At which strain along [001] under uniaxial stress does Ge3SnO8 (P2) attain a mean nearest-neighbour distance of 1.897 Å (tolerance 0.001 Å)? This is addressed with PET-OMat-S calculations performed in UPET. Calculations are available only at the following settings: -2, -1, 0, +1 and +2 %.

Starting at 0 %, the calculation returns 1.907 Å. The current value is too high. Since stretching a crystal usually moves its atoms apart, the next run uses -2 % and gives 1.897 Å. This agrees with the target within the tolerance. The search ends after two runs.